## Identification of a crystal with a target estimated Vickers hardness among crystals of space group R3m

Which of 11 crystals of space group R3m has an estimated Vickers hardness of 4.4 GPa, within 0.2 GPa, was determined by calculating the estimated Vickers hardness of the candidates one by one with SevenNet-l3i5 in SevenNet. Earlier calculations provide the mean nearest-neighbour distance for every candidate. These values are given below.

| candidate | mean nearest-neighbour distance (Å) |
|---|---|
| SiGeSn2 | 2.61 |
| Ga6InSb5P2 | 2.56 |
| AlBP2 | 2.06 |
| GaBSbAs | 2.24 |
| GaIn3Sb2As2 | 2.69 |
| Al4Sb2AsP | 2.53 |
| Al2SbAs | 2.55 |
| AlBN2 | 1.66 |
| In5As4P | 2.65 |
| In2SbP | 2.67 |
| AlBAs2 | 2.22 |

Earlier results for crystals of space group R3m show that those with a larger mean nearest-neighbour distance mostly have a lower estimated Vickers hardness. This trend was used to guide the choice of candidates. The first candidate was SiGeSn2, for which an estimated Vickers hardness of 2.8 GPa was obtained. The result lay below the target. Accordingly, a candidate with a smaller mean nearest-neighbour distance was selected, namely Al4Sb2AsP (2.53 Å), which gave 3.9 GPa. This result is too low, so a crystal with a smaller mean nearest-neighbour distance was chosen next: AlBAs2, whose mean nearest-neighbour distance is 2.22 Å. It gave 5.0 GPa. This result is too high, so a crystal with a larger mean nearest-neighbour distance was chosen next: GaBSbAs, whose mean nearest-neighbour distance is 2.24 Å. It gave 4.4 GPa. This crystal matches the target of 4.4 GPa within the tolerance and was accordingly taken as the result of the search.